We have 9 crystals that contain hafnium to choose from. We want one with a formation energy of −0.8302 eV/atom, give or take 0.1000 eV/atom. Each candidate is calculated in turn with MACE-MPA-0 in MACE.

The table below lists the mean nearest-neighbour distance for every candidate, taken from earlier calculations.

| candidate | mean nearest-neighbour distance (Å) |
|---|---|
| Zr2HfSnSe8 (I-4) | 2.65 |
| Hf2NbMoC4 (Cmm2) | 2.25 |
| NaLaHf2O6 (I-42m) | 2.18 |
| Hf3Ti3Al2Ni (Amm2) | 2.67 |
| Zr3HfO8 (P-42m) | 2.07 |
| ZrHfSnPbO6 (F-43m) | 2.25 |
| BaSc2HfO6 (P4/mmm) | 2.15 |
| HfNbSn2O6 (P4/mmm) | 2.22 |
| HfNbO4 (P4/mmm) | 2.19 |

Among crystals that contain hafnium, a larger mean nearest-neighbour distance mostly goes with a higher formation energy, according to earlier results. That helps us pick the next candidate.

First candidate: BaSc2HfO6. Its formation energy is −3.0116 eV/atom. That is too low. So next we pick a crystal with a larger mean nearest-neighbour distance: Zr2HfSnSe8, at 2.65 Å. It gives −0.8998 eV/atom. That is close enough to −0.8302 eV/atom. This crystal is the one we wanted.